The question here is which pressure brings the maximum atomic spin moment of Ga2Fe3Co3C (P4mm) to 2.41 μB, within 0.01 μB. I ran PBEsol in VASP to find it. The geometries come from an earlier relaxation with PBE. The available runs cover 0, 1.5, 3, 4.5 and 6 GPa and nothing in between.

My first calculation is at 0 GPa. It gives 2.43 μB. My first run used a setting at one end of the available range, and the value came out too high. That left only the settings on one side. I ran 1.5 GPa next, and it gave 2.41 μB. This lies close enough to the target of 2.41 μB, and I stopped after two runs.